# Finding the pressure that gives BaZrSeO2 (P4/mmm) a chosen volume per atom

This record follows a search for the pressure that brings the volume per atom of BaZrSeO2 (P4/mmm) to 19.4 Å³, within 0.1 Å³. All runs used PBEsol in VASP. Calculations are available only at the following settings: 0, 2.5, 5 and 10 GPa.

We start at 10 GPa, which gives 17.9 Å³. The value so far is too low. Since pressure lowers the volume per atom, the next run moves to 5 GPa, which gives 18.6 Å³. From a linear estimate based on the last two runs, the target should lie at about −0.7 GPa. Running at 0 GPa, the closest available setting, gives 19.4 Å³. The result lies within the tolerance, and no further runs are needed.

All runs mentioned above appear in the table below, listed in the order in which they were made.

```
pressure (GPa),volume per atom (Å³)
10,17.9
5,18.6
0,19.4
```